## Finding the strain along [110] under uniaxial stress that gives Sc2AlN3 (I4/mmm) a chosen volume per atom

At what strain along [110] under uniaxial stress does the volume per atom of Sc2AlN3 (I4/mmm) reach 10.752 Å³, within 0.009 Å³? Calculations with PBE in the unnamed code answer this. For this search, the available settings are 0, +1, +2 and +3 %. Values in between cannot be calculated.

At 0 %, the first run gives 10.632 Å³.

We know that stretching a crystal usually gives it more volume. The current value is too low. This points to +2 % as the next setting. The result is 10.747 Å³. It meets the tolerance. In total the search took two runs.